For PtSe2 (CdI2 type), the biaxial strain in the (0001) plane is sought that brings the Fermi velocity to 4.549 ×10⁵ m/s, within 0.020 ×10⁵ m/s, using MS2 calculations in VASP. The geometries used here were relaxed with PBE+D3(BJ) in an earlier step. Only the settings -3, -2, -1 and 0 % can be computed.

Run one, at -3 %: 4.134 ×10⁵ m/s. An extreme setting was tried first and returned a value below the target. The search continues on the one side left, with -1 %, which gives 4.431 ×10⁵ m/s. A straight line through the last two runs reaches the target at about -0.2 %. The nearest available setting, 0 %, gives 4.548 ×10⁵ m/s. This is within the tolerance, so the search ends.